## Picking a crystal by its band gap from among crystals of space group P6_3/mmc

Using WC in Quantum ESPRESSO 7.5, I searched 12 crystals of space group P6_3/mmc for a band gap of 4.40 eV, within 0.07 eV, one calculation at a time. The structures themselves come from an earlier relaxation with PBE.

For every candidate, the mean atomic mass is already known:

```
candidate  mean atomic mass (u)
Sn                       118.71
GaInSe3                   84.29
GaInS3                    56.14
SrMnO3                    38.11
ScBiO3                    60.39
Hf2S                     129.68
Cs2Pt                    153.63
ScHf3                    145.11
C                         12.01
BaTiO3                    46.64
ScInO3                    41.55
Si                        28.09
```

In earlier results for crystals of space group P6_3/mmc, a higher mean atomic mass is mostly paired with a smaller band gap. I used that pattern to decide which candidate to try.

1. I started with GaInS3, which gives 0.00 eV.
2. Falling short of the target, I turned to a crystal with a lower mean atomic mass, C at 12.01 u. It gives 4.41 eV.

That value is what I was looking for, so the search ends with this crystal.